Runs at different values of the biaxial strain in the (001) plane were performed with PBEsol in the unnamed code in order to bring the strain normal to the plane of AlFe2Sn (Heusler) to 0.93 %, within 0.20 %. Only the settings -2, -1, +1 and +2 % could be sampled in the runs.

A first run at +2 % gives -1.72 %. The last value was found to be too low. This points to the side of -1 %, because a crystal that is stretched in a plane usually gets thinner across it, and a value of 0.97 % was obtained with that setting. Since the deviation from 0.93 % is within the tolerance, this setting was accepted and the search was terminated after two runs. Interpolating between the results, a value of exactly 0.93 % corresponds to a setting of approximately -0.96 %.